# Selecting one of the crystals of space group P4/mmm by Debye temperature

This section records a search among 14 crystals of space group P4/mmm for one with a Debye temperature of 185 K, within 10 K. Each candidate was calculated in turn with PET-MAD-S 1.6 in UPET.

The table below lists the volume per atom of each candidate, taken from earlier calculations.

| candidate | volume per atom (Å³) |
|---|---|
| K2PdF4 | 18.1 |
| Sn2TeSe | 30.1 |
| In2SbP | 24.6 |
| Mg4SiGe | 21.3 |
| NaAgICl | 26.6 |
| Ti2TaMo3 | 16.2 |
| CsNaF2 | 22.1 |
| HgPbS2 | 24.1 |
| Li2ClF | 12.9 |
| RbWN2F | 13.6 |
| Ba2SbI | 44.1 |
| TaAl6W | 15.2 |
| La2MgInAg4 | 23.5 |
| SrLi4Se2Cl2 | 24.0 |

I relied on a trend seen in earlier results for crystals of space group P4/mmm: where the volume per atom is larger, the Debye temperature mostly falls. For the first candidate, TaAl6W, the Debye temperature is 470 K. That is too high, so I turned next to a crystal with a larger volume per atom: NaAgICl, whose volume per atom is 26.6 Å³. It gives 184 K. So this is the crystal that the search was meant to find, reached after two runs.